At which pressure does the minimum direct gap of Ca2OF2 (Cmmm) come to 3.890 eV, within 0.008 eV? This is determined by calculations with r2SCAN in VASP. Only 0, 1.5, 3 and 4.5 GPa are available as settings for the runs.

Starting at 0 GPa, the result is 3.807 eV. With 1.5 GPa, the next run gives 3.875 eV. This follows from the first run, which used the outermost setting and returned a value that was too low, so only one side of the range was left to search. The value moved toward the target without reaching it. A run further on, at 3 GPa, yields 3.913 eV. No available setting meets the target. Settings 1.5 GPa and 3 GPa are adjacent and bracket 3.890 eV, yet both miss it by more than the tolerance. Closest result: 1.5 GPa, with 3.875 eV. A straight line between the two results crosses the target near 2.1 GPa.